On the biaxial strain in the (0001) plane required for a given minimum direct gap in Ga3InSe4 (P3m1)

Using VASP and PBE+D3(BJ), a series of runs was performed on Ga3InSe4 (P3m1) to locate the biaxial strain in the (0001) plane at which its minimum direct gap equals 0.854 eV within 0.020 eV. Only the following settings can be computed: -1.5, -1, -0.5 and 0 %.

Starting at -0.5 %, the calculation returns 0.647 eV. A second run at -1 % is needed to find the direction, since the value so far is too low. It returns 0.755 eV. A straight line through the last two runs reaches the target at about -1.46 %. The nearest available setting, -1.5 %, gives 0.865 eV. This value meets the target within the tolerance, and the search is therefore complete.